Which of 13 crystals that contain gallium has a transverse speed of sound of 3.08 km/s, within 0.09 km/s? This is found by calculations with MACE-MPA-0 in MACE 0.3.16, one candidate at a time.

The mean atomic mass of each candidate is available beforehand. It is shown here.

| candidate | structure | mean atomic mass (u) |
|---|---|---|
| AlGa7As7P | Cm | 67 |
| V12GaSi3 | Fm-3 | 48 |
| Ga4Sb3As | P-43m | 90 |
| Ba2TaGaO6 | P4/mmm | 62 |
| Sc2GaInS6 | P-6m2 | 47 |
| AlGa2Cu3O6 | C2/m | 38 |
| AlGa2P2N | P3m1 | 40 |
| YAlGaN3 | Cm | 38 |
| Al3GaO6 | R3 | 25 |
| YScGa2O6 | R3 | 37 |
| Ga4InAs5 | R3m | 77 |
| Sc3GaN | Pm-3m | 44 |
| AlGaIn2O6 | Pm | 42 |

Earlier results are available for crystals that contain gallium. They show that those with a higher mean atomic mass mostly have a lower transverse speed of sound, and the candidates are chosen accordingly. The first candidate is Al3GaO6. Its transverse speed of sound comes out as 5.32 km/s. The value is too high. The next candidate, Ga4InAs5, has a higher mean atomic mass (77 u). For it, 2.29 km/s is obtained. The last two results are joined by a straight line. It meets the target near a mean atomic mass of 63 u. So Ba2TaGaO6 is taken, at 62 u, and gives 3.38 km/s. The target is placed at a mean atomic mass of about 66 u by a straight line. The nearest candidate left is AlGa7As7P, with 67 u. It gives 2.69 km/s. Among the untried candidates, none has a mean atomic mass between 62 u and 67 u. This interval is where the wanted crystal is expected, given the results so far and the search rule. The search is therefore ended without a hit. The closest value was 3.38 km/s, for Ba2TaGaO6.